The following question is considered: at which strain along [010] under uniaxial stress is a uniaxial stress of −1.685 GPa obtained for MnFe2Pt (Pmm2), within 0.100 GPa? It is answered by calculations with PBE in VASP. The settings open to calculation are restricted to -3, -1.5, +1.5 and +3 %.

A first calculation is made at +1.5 %, giving 1.332 GPa. Because the current result is too high and more stretching needs more tensile stress, the search proceeds to −1.5 %. The value found there is −0.672 GPa. A linear estimate from the last two runs places the target at about −3.0 %. The run is therefore made at −3 %, the nearest available setting, and yields −1.648 GPa. This value lies within the tolerance of the target, so the search is concluded after three runs.

For reference, the runs are summarised below in the sequence in which they were made.

| strain (%) | uniaxial stress (GPa) |
|---|---|
| 1.5 | 1.332 |
| −1.5 | −0.672 |
| −3 | −1.648 |